## Search over biaxial strain in the (0001) plane for a target mean nearest-neighbour distance in Mg2Zn5CdO8 (R3m)

For Mg2Zn5CdO8 (R3m), we searched for the biaxial strain in the (0001) plane at which the mean nearest-neighbour distance equals 2.0056 Å to within 0.0004 Å, using SevenNet-0 as implemented in SevenNet 0.13.0. Runs could be performed only at -0.75, 0, +0.75 and +1.5 %.

The search begins at +1.5 %, with a result of 2.0145 Å. Our value is too high. We know that stretching a crystal usually moves its atoms apart, so the next setting to try is +0.75 %, and it yields 2.0120 Å. Fitting a straight line to the last two points gives an estimate of about -1.17 %. The next run is at the nearest available setting, -0.75 %, and gives 2.0055 Å. That result lies within the tolerance, so the search stops after three runs.